The question addressed here is what biaxial strain in the (010) plane gives Ta3Mn3Sb2 (Pmm2) a density of 11.649 g/cm³, allowing a deviation of 0.040 g/cm³. It is answered by calculations with PBE in the unnamed plane-wave code. Calculations are available only at -2.4, -1.2, 0, +1.2 and +2.4 %.

The search begins at 0 %, where the result is 11.846 g/cm³. So far the value is too high. It is known that stretching a crystal usually lowers its density. The search therefore continues with +2.4 %, and the result is 11.454 g/cm³. From a linear estimate based on the last two runs, about +1.2 % is expected to give the target. The calculation is therefore run at +1.2 % and returns 11.649 g/cm³. The tolerance is satisfied with this run, which concludes the search after three runs.